# The biaxial strain in the (100) plane at which Ce2TeS (P4/mmm) reaches a target mean nearest-neighbour distance

At which biaxial strain in the (100) plane does the mean nearest-neighbour distance of Ce2TeS (P4/mmm) reach 2.972 Å, within 0.002 Å? PBEsol calculations in VASP answer this. Runs are possible at -1, -0.5, 0, +0.5 and +1 %, and at no other setting.

The search begins at 0 %, which gives 2.979 Å. The current result is too high. We use the fact that stretching a crystal usually moves its atoms apart and choose −1 % as the next setting. This run gives 2.953 Å. A straight line through the last two runs reaches the target at about −0.27 %. The nearest available setting, −0.5 %, gives 2.968 Å. The search ends without a match. Settings −0.5 % and 0 % lie next to each other and enclose the target 2.972 Å, yet both miss the tolerance. We report −0.5 % as the closest, at 2.968 Å, and estimate by linear interpolation that the target corresponds to about −0.32 %.